The aim is to find, among 14 crystals of space group Cm, one with a transverse speed of sound of 3.0 km/s within 0.1 km/s. Candidates are calculated one after the other with GFN1-xTB in tblite. The following table gives each candidate with its mean nearest-neighbour distance, taken from earlier calculations.

| candidate | mean nearest-neighbour distance (Å) |
|---|---|
| AlGa6As5N2 | 2.25 |
| Si3Ge7 | 2.47 |
| In6SbAsP4 | 2.60 |
| AlGa3InAsP4 | 2.42 |
| Al6SbAsP4 | 2.39 |
| SiGe2Sn3 | 2.53 |
| Al4Ga4P7N | 2.32 |
| Ga5InAs3P3 | 2.45 |
| Be6Te5Se | 2.34 |
| Al4AsP3 | 2.39 |
| Ga6SbAsP4 | 2.46 |
| GaInP2 | 2.45 |
| B3AsP2 | 1.99 |
| B4SbAsP2 | 2.01 |

Among crystals of space group Cm, a larger mean nearest-neighbour distance has mostly gone with a lower transverse speed of sound in earlier results, and the search uses this as a guide.

For the first candidate, SiGe2Sn3, the transverse speed of sound comes out as 2.0 km/s. The value is too low, so we turn to Al6SbAsP4, whose mean nearest-neighbour distance is smaller at 2.39 Å. Its result is 3.3 km/s. A straight line through the last two results puts the target at a mean nearest-neighbour distance of about 2.42 Å. Of the remaining candidates, AlGa3InAsP4 comes nearest (2.42 Å) and gives 3.0 km/s. With a result inside the tolerance, this is the crystal sought, found after three runs.